At what biaxial strain in its plane does ZrS2 (single layer) reach a mean nearest-neighbour distance of 2.557 Å, to within 0.001 Å? Calculations with PBEsol in VASP can settle this. The settings available are -1, 0, +1 and +2 %. No other values can be run.

Starting at 0 %, the run gives 2.550 Å. At this point the result is too low. The physics helps here: stretching a crystal usually moves its atoms apart. So +1 % is the sensible next step, and it returns 2.557 Å. The result is within the tolerance around the target, which ends the search after two runs.